**Looking for the share of C replaced by Si that gives CN (Pnnm) the wanted lattice parameter b**

Task: tune the share of C replaced by Si until CN (Pnnm) has a lattice parameter b of 5.772 Å, within 0.100 Å. All runs are HSE06 in VASP. The available settings are limited to 0, 25, 50, 75 and 100 %, and the answer must be sought among these.

We started at 100 % and got 7.215 Å.
Since the first run already used an extreme setting and its value was too high, the search can only move one way. 75 % is next and gives 6.702 Å.
Drawing a straight line through the last two points puts the target near 30 %. So next is 25 %: 5.773 Å.
That matches 5.772 Å within the tolerance. Search finished.